# A wanted lattice parameter a for ZnTe (zinc blende), reached by changing the share of Te replaced by S

The lattice parameter a of ZnTe (zinc blende) should reach 5.38 Å within 0.04 Å. The share of Te replaced by S is varied to find the point. Method: PET-MAD-S 1.6, program: UPET 0.3.1. The available settings are 0, 25, 50, 75 and 100 %. No others can be run.

Run 1, at 0 %: 6.11 Å. An extreme setting was used for the first run. The value it gave was too high. The search can only move one way from there. 50 % came next. It gave 5.76 Å. The value moved toward the target but did not reach it. 75 %, further on, gives 5.58 Å. The last step went the right way but not far enough. The next run is at 100 %. It gives 5.39 Å. The value is within the tolerance. The target was 5.38 Å. Runs made: four runs.

Each run from the steps above is listed here. The order is the order of the runs.

```
share replaced (%)	a (Å)
0	6.11
50	5.76
75	5.58
100	5.39
```